# AlMo3C2 (P6_3/mmc): finding the biaxial strain in the (0001) plane that gives the wanted density

I wanted the biaxial strain in the (0001) plane at which AlMo3C2 (P6_3/mmc) has a density of 7.730 g/cm³, to within 0.020 g/cm³. To find it, I ran r2SCAN in VASP 6.6.1. I have -2.4, -1.2, 0, +1.2 and +2.4 % to choose from when setting up runs, and nothing in between.

The first run, at 0 %, gives 7.534 g/cm³. The result so far is too low. Since stretching a crystal usually lowers its density, I moved to -1.2 %, which gives 7.636 g/cm³. By a straight line through the two latest results the target lies at about -2.3 %. At -2.4 %, the closest available, I get 7.740 g/cm³. The target of 7.730 g/cm³ is met within the tolerance, and the search stops.